Finding a crystal with a chosen formation energy among crystals that contain zirconium

Our task is to find, among 15 crystals that contain zirconium, a crystal whose formation energy is -2.5327 eV/atom, within 0.0900 eV/atom. We use r2SCAN in the unnamed plane-wave code and calculate one candidate after another. Earlier calculations give us the mean nearest-neighbour distance of every candidate, listed here:

```json
[
  {"candidate": "Zr2ZnPbS6", "structure": "Pmm2", "mean nearest-neighbour distance (Å)": 2.41},
  {"candidate": "Zr4WSi5", "structure": "R-3m", "mean nearest-neighbour distance (Å)": 2.64},
  {"candidate": "ZrGeO4", "structure": "P4/mmm", "mean nearest-neighbour distance (Å)": 2.12},
  {"candidate": "ZrTi2Pb3O9", "structure": "P4/mmm", "mean nearest-neighbour distance (Å)": 2.13},
  {"candidate": "ZrGeO4", "structure": "I-4m2", "mean nearest-neighbour distance (Å)": 1.92},
  {"candidate": "ZrZnNi4", "structure": "F-43m", "mean nearest-neighbour distance (Å)": 2.50},
  {"candidate": "Zr3O", "structure": "R-3c", "mean nearest-neighbour distance (Å)": 2.27},
  {"candidate": "Zr2Hf4TiIrSi8", "structure": "Pm", "mean nearest-neighbour distance (Å)": 2.55},
  {"candidate": "ZrMoSi2Ge2", "structure": "Amm2", "mean nearest-neighbour distance (Å)": 2.74},
  {"candidate": "Zr2GeO6", "structure": "Immm", "mean nearest-neighbour distance (Å)": 2.10},
  {"candidate": "BaZrAg2Te4", "structure": "Cmm2", "mean nearest-neighbour distance (Å)": 2.84},
  {"candidate": "ZrHfO4", "structure": "I4_1/a", "mean nearest-neighbour distance (Å)": 2.06},
  {"candidate": "ZrHfCo4Si4", "structure": "C2/m", "mean nearest-neighbour distance (Å)": 2.35},
  {"candidate": "ZrHfNbN3", "structure": "P3m1", "mean nearest-neighbour distance (Å)": 2.23},
  {"candidate": "Zr3CN2", "structure": "C2/m", "mean nearest-neighbour distance (Å)": 2.30}
]
```

To choose well, we use what earlier results show for crystals that contain zirconium, namely that a larger mean nearest-neighbour distance mostly comes with a higher formation energy.

First we calculate Zr2ZnPbS6 and get a formation energy of -1.2290 eV/atom. Since the result is too high, the next candidate should have a smaller mean nearest-neighbour distance. We take ZrHfO4 (2.06 Å) and get -3.7370 eV/atom. With a straight line through the last two results, the target should be at a mean nearest-neighbour distance of about 2.23 Å. Nearest to that among the rest is ZrHfNbN3, at 2.23 Å, which gives -1.6585 eV/atom. A straight line through the last two results puts the target at a mean nearest-neighbour distance of about 2.16 Å. Of the crystals left, ZrTi2Pb3O9 comes nearest, with 2.13 Å, and it gives -2.5504 eV/atom. This is the one we were after, with the target of -2.5327 eV/atom met, and the search ends after four runs.